The task was to find which of 13 crystals of space group Cm that contain nitrogen had a transverse speed of sound of 2.282 km/s, within 0.050 km/s. The transverse speed of sound was calculated with MACE-MPA-0 in MACE for one candidate at a time.

Earlier calculations had given the volume per atom for every candidate. The values were as follows.

| candidate | volume per atom (Å³) |
|---|---|
| ZrTaNb2N4 | 11.31 |
| AlGaIn4N6 | 14.25 |
| Sc3Al2GaN6 | 12.58 |
| Nb3V2N5 | 10.19 |
| YGa5N6 | 12.56 |
| TaNb3VN5 | 10.57 |
| Ta3VN5 | 10.92 |
| Ti2TaN3 | 10.17 |
| YScC3N6 | 12.22 |
| TaNbN | 13.69 |
| LaY3Si6N8O6 | 12.26 |
| HfTi3VN5 | 9.87 |
| GaIn5As2N4 | 18.78 |

The choice of the next candidate followed earlier results for crystals of space group Cm that contain nitrogen, in which a larger volume per atom was mostly accompanied by a lower transverse speed of sound.

The search began with ZrTaNb2N4. Its transverse speed of sound was calculated as 3.823 km/s.

Since the value was too high, the next candidate had a larger volume per atom. This was GaIn5As2N4, with a volume per atom of 18.78 Å³, and it gave 2.262 km/s.

This was the crystal we had been looking for, and the search ended there.